For TiWO4 (I-4m2), we look for the biaxial strain in the (001) plane giving a volume per atom of 10.877 Å³, accepting results within 0.030 Å³. The calculations use PBEsol+U in VASP. No intermediate settings are available, as runs are limited to -2, -1, 0, +1 and +2 %.

Starting at 0 % gives a value of 11.049 Å³. Because stretching a crystal usually gives it more volume and the current value is too high, the workflow selects -2 % as the next setting. It returns 10.713 Å³. A linear estimate from the last two results puts the target at roughly -1.0 %, so the next run is at -1 %. It gives 10.874 Å³. The result is close enough to 10.877 Å³, and the search stops here after three runs.